There are 10 crystals of the Cu3Au type. We need one with a minimum optical phonon frequency of 53 cm⁻¹ within 3 cm⁻¹. Each candidate is run separately with PET-OMAD-S in UPET.

The table lists the bulk modulus for each candidate, from earlier calculations.

```
candidate,bulk modulus (GPa)
Al3Rh,136.42
LaTl3,47.56
InAg3,93.88
ZrRh3,212.32
SrBi3,47.08
VRh3,267.13
LiPt3,206.90
AuPt3,238.56
Cu3Pd,164.92
LiAu3,119.69
```

In earlier results for crystals of the Cu3Au type, bulk modulus and minimum optical phonon frequency mostly rise together. A higher bulk modulus points to a higher minimum optical phonon frequency. The next candidate is picked on that basis. The first run is on Cu3Pd. It gives 147 cm⁻¹. Above target. Next candidate: LaTl3, whose bulk modulus is lower at 47.56 GPa. Result: 55 cm⁻¹. This crystal fits the target 53 cm⁻¹. The search ends here, after two runs.